The task is to find, among 14 elemental crystals, a crystal whose elastic constant C33 is 259 GPa within 20 GPa. The calculations use PBE in VASP. They are done one candidate at a time. The following table lists the volume per atom of the candidates. All values come from earlier calculations.

```
candidate      volume per atom (Å³)
Pt (fcc)                     15.610
Ta (P6/mmm)                  18.644
Co (hcp)                     10.827
Au (I4/mmm)                  17.932
Ir (hcp)                     14.581
Ti (P6/mmm)                  17.061
Sb (R-3m)                    31.773
Ga (I4/mmm)                  18.888
C (P6_3/mmc)                  5.709
Cd (R-3m)                    23.640
Tc (hcp)                     14.407
Sn (P6_3/mmc)                36.733
In (hcp)                     27.664
Te (P3_121)                  35.059
```

Earlier results for elemental crystals show a trend. Those with a larger volume per atom mostly have a lower elastic constant C33. We use this to guide the choice. Starting with Co, we obtain 406 GPa. The last result is too high. So the next candidate has a larger volume per atom: Ir, at 14.581 Å³. It gives 595 GPa. Ir did not behave as the rule of thumb predicts. Its result is further from the target. The volume per atom is only part of the picture. We are above the target. We pick a crystal with a larger volume per atom. That is Cd, with 23.640 Å³, and it gives 30 GPa. The linear estimate from the last two results is a volume per atom of about 19.968 Å³. Among the remaining candidates, Ga is nearest, with 18.888 Å³. The result is 49 GPa. The last result is too low. So the next candidate has a smaller volume per atom: Pt, at 15.610 Å³. It gives 307 GPa. Drawing a straight line through the last two results gives about 16.220 Å³ for the volume per atom. Of those left, Ti (17.061 Å³) is nearest: 248 GPa. That crystal meets the target of 259 GPa. The search ends after six runs.